At which pressure does the lattice parameter a of Nb4Se3S (P-6m2) come to 6.7217 Å, to within 0.0100 Å? This is answered here by r2SCAN calculations using the unnamed code. The available settings are restricted to 0, 5, 10 and 15 GPa.

At 0 GPa, a value of 6.8277 Å is obtained. The current value being too high, the next setting is taken on the side indicated by the fact that pressure usually shortens the lattice parameters. At 5 GPa, 6.7468 Å is found.

The result moved toward the target without reaching it. Continuing to 15 GPa gives 6.6158 Å. Between 5 GPa and 15 GPa the target must be crossed, so 10 GPa is taken next, with the result 6.6776 Å. Between the neighbouring settings 5 GPa and 10 GPa no further setting is available, and the target of 6.7217 Å falls between their results. Neither result is within the tolerance. The best approximation is 6.7468 Å, obtained at 5 GPa. By interpolation along a straight line, the target would be reached at about 6.8 GPa.